**Selecting from crystals that contain cobalt on the basis of Debye temperature**

This study searches 16 crystals that contain cobalt for a Debye temperature of 633.09 K within 10.00 K. Each candidate is evaluated in turn with HSE06 as implemented in the unnamed code. For each candidate, the mean atomic mass is available in advance and is shown below.

| candidate | mean atomic mass (u) |
|---|---|
| Al3Co4Si (R3) | 43.10 |
| VCo2Si2 (I4/mmm) | 45.00 |
| Co3Pt (Cu3Au type) | 92.97 |
| FeCo2Pb (Heusler) | 95.23 |
| V6CoRh (Pm-3) | 58.44 |
| Ti3Co4Pt (R-3m) | 71.80 |
| Zn2CdCo6Si3 (Cmmm) | 56.75 |
| NbCo2Rh (P4/mmm) | 78.42 |
| LiCoIrSi (F-43m) | 71.54 |
| Al4CoNi2Ir (Pmmm) | 59.56 |
| CoPt3 (Cu3Au type) | 161.04 |
| LiCo2Si (Heusler) | 38.22 |
| Al4Co2RhRu (I4/mmm) | 53.72 |
| Al4CoNi2Cu (Pmmm) | 43.47 |
| ZrTaCo4Si4 (Cmmm) | 62.02 |
| Ti3Co4Cu (R-3m) | 55.36 |

The choice of candidates is guided by the observation, from earlier results for crystals that contain cobalt, that a higher mean atomic mass tends to coincide with a lower Debye temperature. The search starts with Co3Pt, yielding 370.46 K. With the value too low, a lower mean atomic mass is sought, and Al3Co4Si (43.10 u) is selected. It returns 623.10 K. The target is reproduced within the tolerance, and this crystal is accordingly selected.